**Finding the biaxial strain in the (100) plane that gives W2Mo2Se7S (Cm) the wanted volume per atom**

Question: at which biaxial strain in the (100) plane does W2Mo2Se7S (Cm) reach a volume per atom of 20.0 Å³, to within 0.1 Å³? The answer comes from PBE+D3(BJ) calculations run in the unnamed plane-wave code. We only have calculations at -1.5, -0.75, 0, +0.75 and +1.5 %, so those are the settings to choose from.

The first run, at 0 %, gives 19.5 Å³.

So far the result is too low. We know that stretching a crystal usually gives it more volume, so the search moves to +1.5 %. That run gives 20.0 Å³.

That result is within the tolerance, which ends the search.